# Selecting from crystals of four elements by volume per atom

We have 8 crystals of four elements and want one with a volume per atom of 13.53 Å³, allowing 0.60 Å³. Calculations with r2SCAN+rVV10 in VASP 6.6.1 are made for one candidate at a time. For every candidate the mean atomic mass is known beforehand, and we list it below.

| candidate | structure | mean atomic mass (u) |
|---|---|---|
| ZnPbTeSe | P3m1 | 120 |
| PbSbAsO6 | P312 | 56 |
| ZrTiPb2O6 | Fm-3m | 65 |
| ScGe2SbSe5 | P3m1 | 79 |
| Sb2TeSeS | R3m | 96 |
| AgWP2Se6 | C2 | 83 |
| Ta2WMoSe8 | Pmm2 | 106 |
| Ge2SnSb2S6 | R3m | 64 |

Earlier results for crystals of four elements show that those with a higher mean atomic mass mostly have a larger volume per atom. We use this to guide the choice.

We begin with AgWP2Se6, for which the calculation gives 23.97 Å³. Since we are above the target, we choose a crystal with a lower mean atomic mass. Ge2SnSb2S6, at 64 u, gives 23.49 Å³. This is too high, so we turn to a crystal with a lower mean atomic mass: PbSbAsO6, whose mean atomic mass is 56 u. It gives 13.56 Å³. This value is within the tolerance, so this crystal is the one we wanted.